## Searching crystals that contain iron for a chosen density

To find a density of 10.04 g/cm³, within 0.20 g/cm³, among 14 crystals that contain iron, we evaluate the candidates one at a time with PBE in GPAW. We already know the mean atomic mass of every candidate and list it below.

| candidate | structure | mean atomic mass (u) |
|---|---|---|
| SrScMnFeO6 | R3 | 34 |
| Fe3Cu5 | Pmm2 | 61 |
| FeCoPd2 | Pmm2 | 82 |
| MnFe2Ni3 | P2/m | 57 |
| Hf2FeCuO6 | R3 | 57 |
| LaFePtGe2 | I-4m2 | 107 |
| CrFeBP | Pmn2_1 | 37 |
| MnAlFe2 | Heusler | 48 |
| Fe3Co2Ni | Cmmm | 57 |
| MnFeNi9Pd | P4mm | 62 |
| CdFe2Hg | Heusler | 106 |
| FePtGe2 | P2_1 | 99 |
| FeCo2 | P-3m1 | 58 |
| AlGa2Fe9 | I4/mmm | 56 |

Earlier results indicate that, within crystals that contain iron, the density is mostly higher where the mean atomic mass is higher. This trend guides the selection.

1. We begin with CrFeBP and obtain 6.30 g/cm³.
2. Since the value is too low, the search moves to FePtGe2, whose mean atomic mass is higher at 99 u. Its result is 10.96 g/cm³.
3. A straight line through the last two results puts the target at a mean atomic mass of about 87 u. Of the candidates left, FeCoPd2 comes nearest with 82 u, and it gives 9.96 g/cm³.

This meets the target of 10.04 g/cm³, so this crystal is the one sought.